I want to know at what thickness of a film with (11-20) faces the band gap of Zn2SeS (P3m1) comes to 2.53 eV, within 0.05 eV, and I determine this from PBE calculations run in SIESTA 5.4.2. I did not relax the structures in this step. They had been relaxed with r2SCAN beforehand. I can run the calculation at 3.9, 5.8, 7.8 and 9.7 Å and at no other setting.

My first setting was 7.8 Å, which gives 2.78 eV. The result lies above the target. To see which way the value moves, I made a second run at 3.9 Å. It comes out at 3.55 eV. Moving that way took the result further from the target. At 9.7 Å, on the other side, I get 2.56 eV. The result is within tolerance of the target, so no further runs are needed. Total: three runs.